# The band gap of films with (11-20) faces that contain nitrogen: a targeted search

Among 10 films with (11-20) faces that contain nitrogen, we seek one whose band gap equals 2.40 eV within 0.06 eV. The band gap is computed with PBEsol in VASP, for a single candidate per run. Previous calculations provide the mean nearest-neighbour distance of all candidates, and we summarise them in the table that follows.

| candidate | crystal structure | film | mean nearest-neighbour distance (Å) |
|---|---|---|---|
| ScAlIn2N4(11-20) | – | 7 Å, Al at the surface | 1.946 |
| VN(11-20) | wurtzite | 8.9 Å | 1.847 |
| ZnPbPN(11-20) | P3m1 | 7.5 Å | 2.108 |
| ZnSiN2(11-20) | R3m | 6.1 Å | 1.750 |
| AlBN2(11-20) | R3m | 8.5 Å | 1.595 |
| ZrTiN2(11-20) | P-6m2 | 4.6 Å | 2.010 |
| WN(11-20) | WC type | 8.5 Å | 2.123 |
| TaNb3N4(11-20) | P-6m2 | 5.9 Å | 2.060 |
| GaInAsN(11-20) | P3m1 | 7.2 Å | 2.145 |
| HgSnN2(11-20) | R3m | 7.1 Å | 2.050 |

Earlier results for films with (11-20) faces that contain nitrogen show that those with a larger mean nearest-neighbour distance mostly have a smaller band gap. This guides the choice of the next candidate.

We begin with WN(11-20). Result: 0.00 eV. That is too low, so a crystal with a smaller mean nearest-neighbour distance is next: AlBN2(11-20), with a mean nearest-neighbour distance of 1.595 Å. It gives 2.40 eV. AlBN2(11-20) meets the target of 2.40 eV with 2.40 eV. The search took two runs.